Tuning the Poisson's ratio of ZnCdO2 (P3m1) by share of Cd replaced by Mg

At what share of Cd replaced by Mg does the Poisson's ratio of ZnCdO2 (P3m1) come to 0.383, within 0.002? Calculations with PBE in the unnamed code will settle this. It is worth stating the constraint explicitly: the only settings available for runs are 0, 33.3, 66.7 and 100 %.

A first run at 100 % yields 0.336. The first run used a setting at one end of the available range, and its value came out too low. Only settings on one side remain, so the next run uses 33.3 %. It gives 0.368. A straight line through the last two runs reaches the target at about 2 %. The nearest available setting is 0 %, and it gives 0.383. That meets the tolerance, and we can stop after three runs.

The table below lists every run described above, in the order in which they were made.

| share replaced (%) | Poisson's ratio |
|---|---|
| 100 | 0.336 |
| 33.3 | 0.368 |
| 0 | 0.383 |